We look for the biaxial strain in the (010) plane that brings the strain normal to the plane of PbF2 (Pnma) to 0.36 %, allowing a deviation of 0.08 %. Each run uses SevenNet-0 in SevenNet 0.13.0. Runs are possible at -1, -0.5, +0.5 and +1 % and at no other setting.

A first run is made at +0.5 %, and it gives −0.38 %. The value so far is too low. Since a crystal that is stretched in a plane usually gets thinner across it, the next setting to try is −0.5 %, which gives 0.40 %. No more runs are needed, since this result is within the tolerance of the target.